Picking from crystals that contain silicon a crystal with the right elastic constant C13

To find a crystal with an elastic constant C13 of 123 GPa (within 5 GPa) among 14 crystals that contain silicon, I ran PBEsol calculations in VASP, one candidate after another. The candidates' formation energies, from calculations done earlier, are set out in this table:

\begin{tabular}{lrr}
\hline
candidate & structure & formation energy (eV/atom) \\
\hline
Si2Ge & P3m1 & 0.01 \\
Mg2TiSiO6 & R3 & -2.95 \\
TaSi2 & I4/mmm & -0.50 \\
CoPdSi4 & P4/mmm & -0.46 \\
NbNiRuSi2 & I-4m2 & -0.54 \\
SiGe & R-3m & 0.01 \\
SiGe2C & P-4m2 & 0.50 \\
HfSiO4 & I4\_1/amd & -3.32 \\
ZnGa2SiAs4 & I-42m & -0.24 \\
CaSi2 & CdI2 type & -0.41 \\
ScCu2Si2 & I4/mmm & -0.56 \\
LaIr2Si2 & I4/mmm & -1.08 \\
SrMg2Si2 & P-3m1 & -0.07 \\
ZrNiRuSi2 & I-4m2 & -0.84 \\
\hline
\end{tabular}

Among crystals that contain silicon, a higher formation energy usually goes with a lower elastic constant C13, at least in earlier results. That steered which candidates I picked.

First up was SiGe, at 35 GPa.

The value falls short, which calls for a lower formation energy. Mg2TiSiO6, with -2.95 eV/atom, gave 89 GPa.

Too low, so I moved to a crystal with a lower formation energy, namely HfSiO4 (-3.32 eV/atom), which gave 153 GPa.

No luck, I'm sorry to say. The search is done, and whilst the results and the guiding rule suggest a formation energy somewhere from -3.32 eV/atom to -2.95 eV/atom, there isn't an untried candidate within those bounds. Of everything tested, HfSiO4 came nearest, at 153 GPa.